## Finding the pressure that gives H2C6S2I2O (P-1) a chosen lattice parameter b

For H2C6S2I2O (P-1), we search for the pressure that gives a lattice parameter b of 7.229 Å within 0.030 Å. The calculations use r2SCAN+D3(BJ) in the unnamed code. The available settings are 0, 1.5, 3 and 4.5 GPa, and no others.

A first calculation at 0 GPa gives 7.519 Å. The current result is too high. It is known that pressure usually shortens the lattice parameters. The search accordingly steps to 3 GPa, where the value becomes 7.049 Å. Drawing a straight line through the last two results, we expect the target at about 1.9 GPa. The nearest setting, 1.5 GPa, yields 7.228 Å. This lies within the tolerance of the target, so the search ends.